Pressure as a control parameter for the volume per atom of MoB2 (P6/mmm)

At which pressure does the volume per atom of MoB2 (P6/mmm) reach 8.20 Å³, within 0.03 Å³? This section answers the question with PET-MAD-S 1.6 calculations in UPET. Calculations are available only at 0, 4, 8, 12 and 16 GPa.

The initial run is made at 12 GPa and gives 8.34 Å³. So far the value is too high. It is known that pressure lowers the volume per atom. The next run accordingly used 16 GPa and obtained 8.22 Å³. The result is close enough to 8.20 Å³ to lie within the tolerance, so the search stops here.